From 10 point defects in crystals that contain lanthanum, a crystal is to be identified whose maximum gap near the Fermi level is 1.78 eV, within 0.10 eV. The maximum gap near the Fermi level is obtained one candidate at a time from HSE06 calculations in the unnamed code.

Earlier calculations provide the change in volume per atom for every candidate, as shown below.

```
candidate  crystal structure                      defect  change in volume (%)
LaCO                    C2/m  Ti-doped, cell of 24 atoms                  -6.6
LaNbO4                I4_1/a                    12.5% Hf                   0.2
LaGaS2O                 Pbcm   P-doped, cell of 40 atoms                   3.7
Ba2LaTaO6                R-3   N-doped, cell of 30 atoms                   0.6
La2O3                  P-3m1  Cd-doped, cell of 45 atoms                   0.1
BaLaAlS4              P2_1/m  Gd-doped, cell of 28 atoms                  -0.6
BaLa2PdO5             P4/mbm  In-doped, cell of 36 atoms                   2.3
LaBi2IO4              P4/mmm  Mg-doped, cell of 32 atoms                   2.3
LaGaO3                  R-3c                     16.7% P                  27.4
LaVO4                 P2_1/c  Ti-doped, cell of 24 atoms                   1.6
```

Among point defects in crystals that contain lanthanum, the maximum gap near the Fermi level has in earlier results mostly fallen as the change in volume per atom rises, and the search is guided accordingly.

Starting with Gd-doped BaLaAlS4, the calculated maximum gap near the Fermi level is 2.67 eV. The value is too high. Taking In-doped BaLa2PdO5 next, whose change in volume per atom is 2.3 % and thus larger, gives 1.81 eV. This crystal therefore satisfies the condition, and the search ends after two runs.